We want the pressure at which Ta6NbC7 (R-3m) has a change in volume per atom of −3.2 %, to within 0.1 %. The runs use r2SCAN in VASP. The available settings are 3, 6, 9 and 12 GPa. There are no runs at any other setting.

Starting point: 9 GPa, which gives −2.5 %.

Too high, and one run alone gives no direction. At 6 GPa the result is −1.7 %.

A straight line through the last two runs reaches the target at about 11.6 GPa. The nearest available setting is 12 GPa, which gives −3.3 %.

That is close enough to −3.2 %, within the tolerance, so the search ends after three runs.